**Matching a set maximum gap near the Fermi level within point defects in crystals that contain germanium**

Question: which of 15 point defects in crystals that contain germanium has a maximum gap near the Fermi level of 0.8 eV, within 0.1 eV? We calculate the maximum gap near the Fermi level with r2SCAN in the unnamed code, one candidate at a time.

From earlier calculations, the change in volume per atom of each candidate is already known:

| candidate | crystal structure | defect | change in volume (%) |
|---|---|---|---|
| MgGeP2 | I-42d | Ag-doped, cell of 40 atoms | −0.5 |
| GeC | wurtzite | Co-doped, cell of 48 atoms | −0.4 |
| CdGeP2 | I-42d | As-doped, cell of 32 atoms | 0.9 |
| Si4Ge | R-3m | B-doped, cell of 40 atoms | −2.2 |
| Si4GeSn | P3m1 | Al-doped, cell of 24 atoms | 0.8 |
| SiGe5N8 | I-4 | S-doped, cell of 28 atoms | 5.0 |
| SiGeSn2O8 | Cmm2 | Sb-doped, cell of 48 atoms | 1.0 |
| ZnGeN2 | Pna2_1 | Sn-doped, cell of 32 atoms | 2.2 |
| GeTe | R3m | Bi-doped, cell of 54 atoms | 1.1 |
| Si3Ge3N8 | Imm2 | In-doped, cell of 28 atoms | 3.7 |
| Al2SiGeO7 | Cm | 3.57% F | 2.1 |
| SiGe | P-6m2 | 2.78% Al, +0.8% biaxial strain in the (0001) plane | 0.2 |
| Si5Ge7Sn2 | Imm2 | Al-doped, cell of 28 atoms | 0.7 |
| Si3Ge | P3m1 | P-doped, cell of 36 atoms | −0.5 |
| Sc2Au2GeSn | P-4m2 | Zr-doped, cell of 24 atoms | 0.3 |

Among point defects in crystals that contain germanium, a larger change in volume per atom has mostly gone with a larger maximum gap near the Fermi level in earlier results, so the search uses that.

1. First candidate: Al-doped Si5Ge7Sn2. Its maximum gap near the Fermi level comes out at 0.3 eV.
2. Too low, so we go to a larger change in volume per atom: Al2SiGeO7 with 3.57% F (2.1 %), which gives 2.4 eV.
3. The last two results, on a straight line, point to a change in volume per atom of about 1.0 %. Sb-doped SiGeSn2O8 is closest with 1.0 % and gives 1.9 eV.
4. Too high. So next a crystal with a smaller change in volume per atom: Al-doped Si4GeSn, whose change in volume per atom is 0.8 %. It gives 0.5 eV.
5. Since that is too low, we pick a crystal with a larger change in volume per atom, namely As-doped CdGeP2 at 0.9 %. It gives 0.7 eV.

That matches the target of 0.8 eV, so this crystal is the one, found after five runs.